A target minimum optical phonon frequency of 57.07 cm⁻¹ for Ru (hcp), within 3.00 cm⁻¹, is approached by varying the biaxial strain in the (0001) plane, with each run computed using CHGNet 0.3.0 in the chgnet package. Runs could be performed at -1.6, -0.8, 0, +0.8 and +1.6 % only.

At 0 %, a value of 82.38 cm⁻¹ is obtained.

The result is too high. Since a single run does not indicate which direction to take, a further calculation at -1.6 % is made, yielding 34.94 cm⁻¹.

Linear estimation based on the last two runs gives a setting of about -0.85 %. The run at -0.8 %, the closest available, results in 56.14 cm⁻¹.

The result falls within the tolerance, and the search was terminated at this point.